Volume per atom of W5Si9Ge (Imm2) as a function of strain along [010] under uniaxial stress

The question is which strain along [010] under uniaxial stress brings the volume per atom of W5Si9Ge (Imm2) to 13.518 Å³, within 0.020 Å³. It is answered with PBEsol in GPAW. The data set covers -3.6, -2.4, -1.2 and 0 % and no other settings.

Run 1 is at 0 %. The result is 13.565 Å³. The current value is too high. The next setting is -1.2 %, because stretching a crystal usually gives it more volume. The result is 13.469 Å³. No setting meets the target. -1.2 % and 0 % are neighbours, and the target of 13.518 Å³ lies between their results. Neither result is within the tolerance. The closest is 0 %, with 13.565 Å³. A straight line between the two results reaches 13.518 Å³ at about -0.6 %.